### Finding a prescribed entropy at 298 K within crystals that contain barium

We look among 13 crystals that contain barium for one with an entropy at 298 K of 35.94 J/(K·mol of atoms), within 1.00 J/(K·mol of atoms). The candidates are calculated one after the other with PET-OMAD-S, using UPET.

For each candidate we already know the mean atomic mass, as listed below.

| candidate | structure | mean atomic mass (u) |
|---|---|---|
| BaSrF4 | P4/mmm | 50.2 |
| BaSrNbAlO6 | F-43m | 44.1 |
| BaSr3S4 | Pm-3m | 66.1 |
| BaO | rock salt | 76.7 |
| Ba2SrAl3Si3H3 | R3 | 44.2 |
| Ba3SrTe4 | Pm-3m | 126.3 |
| BaZn | CsCl type | 101.4 |
| BaMg2Si2 | I4/mmm | 48.4 |
| BaSr3Li4P4 | C2/m | 46.0 |
| BaCuSF | P4/nmm | 63.0 |
| BaS | rock salt | 84.7 |
| BaSr2Al3Si3H3 | R3 | 40.1 |
| BaSr3Cl8 | Pm-3m | 57.0 |

The choice is guided by earlier results for crystals that contain barium, in which those with a higher mean atomic mass mostly have a higher entropy at 298 K as well. First, BaMg2Si2 is calculated, giving 30.89 J/(K·mol of atoms). The result is below the target. We therefore move to a higher mean atomic mass and take BaCuSF (63.0 u), which gives 35.94 J/(K·mol of atoms). This crystal is therefore the one we were looking for, and no further candidates need checking.